### Matching a target mean nearest-neighbour distance within crystals that contain tantalum

Which of these 10 crystals that contain tantalum has a mean nearest-neighbour distance of 2.365 Å, within 0.020 Å? I calculate the mean nearest-neighbour distance one candidate at a time, with PBE+D3(BJ) in GPAW. I already have the mean atomic mass for each candidate. It is listed here:

```
candidate	structure	mean atomic mass (u)
Ta4NiS8	P-3m1	79.9
Ta2InBiSe8	P2	109.8
TaWTe2Se2	P3m1	129.7
TaMo2SnSe4S4	P3m1	78.0
TaSbAs2I2	P-6m2	117.7
TaSnSe2S2	P2/m	87.0
TaBiTe4	P-6m2	150.1
TaCl4	C2/m	64.5
TaWS4	C2/m	82.2
Ta3Bi3Te4Se2	P3m1	153.2
```

Among crystals that contain tantalum, a higher mean atomic mass has mostly gone with a larger mean nearest-neighbour distance in earlier results. This guides my choice.

First candidate: TaSnSe2S2. Result: 2.553 Å. The result is above the target, so the next pick has a lower mean atomic mass. That is TaCl4, with 64.5 u, and it gives 2.378 Å. That is the crystal sought. I needed two runs to find it.